Selection among films with (001) faces by ionisation energy

The search covers 10 films with (001) faces. Target: an ionisation energy of 5.702 eV, tolerance 0.100 eV. Each candidate is calculated separately with HSE06 in VASP 6.6.1. The crystal structures were relaxed beforehand with a different method, r2SCAN. Band gap for each candidate, from earlier calculations:

```
candidate,crystal structure,film,band gap (eV)
PbSe(001),rock salt,12.5 Å,1.566
GaAs(001),Pa-3,6.9 Å,1.963
PbO2(001),rutile,3.4 Å,2.547
InAs(001),Pa-3,11.1 Å,0.867
TaInO4(001),P2/c,10.3 Å,4.377
PtSbAs(001),P2_13,6.2 Å,0.634
Cd3Se2S(001),Immm,17.7 Å,0.225
CdO(001),rock salt,9.4 Å,1.031
TiO2(001),C2/m,12.5 Å,4.023
NaSb(001),P2_1/c,16.4 Å,1.308
```

Among films with (001) faces, band gap and ionisation energy mostly rise together in earlier results: a larger band gap goes with a higher ionisation energy. The search uses this.

Starting with TiO2(001), the calculated ionisation energy is 7.914 eV. To bring the value down, a crystal with a smaller band gap is taken: PbO2(001), at 2.547 eV. Its result is 9.096 eV. The rule of thumb fails for PbO2(001), whose result moved away from the target. The band gap is not the sole influence. Further candidates follow. To bring the value down, a crystal with a smaller band gap is taken: Cd3Se2S(001), at 0.225 eV. Its result is 5.390 eV. From a straight line through the two latest results, the target corresponds to a band gap of about 0.420 eV. The next candidate is PtSbAs(001), at 0.634 eV, with a result of 5.149 eV. Against the rule of thumb, PtSbAs(001) moved the result away from the target. The band gap does not determine the outcome alone. The search goes on. Since the value falls short of the target, CdO(001) is chosen next for its larger band gap of 1.031 eV. Result: 5.710 eV. This crystal meets the target of 5.702 eV within tolerance. The search ends after five runs.